# Reaching a set mean nearest-neighbour distance in NiPt2Ru (P4/mmm) by varying the strain along [110] under uniaxial stress

Which strain along [110] under uniaxial stress puts the mean nearest-neighbour distance of NiPt2Ru (P4/mmm) at 2.6108 Å, within 0.0050 Å? Calculations with PBE in SIESTA settle it. Runs are only available at -3.6, -2.4, -1.2 and 0 %.

At 0 % the result is 2.7061 Å. So far the result is too high. Because stretching a crystal usually moves its atoms apart, the setting moves to -1.2 %, which gives 2.6736 Å. Drawing a straight line through the last two results gives about -3.5 %. At -3.6 %, the closest setting, the result is 2.6086 Å. Close enough to 2.6108 Å, so that ends the search after three runs.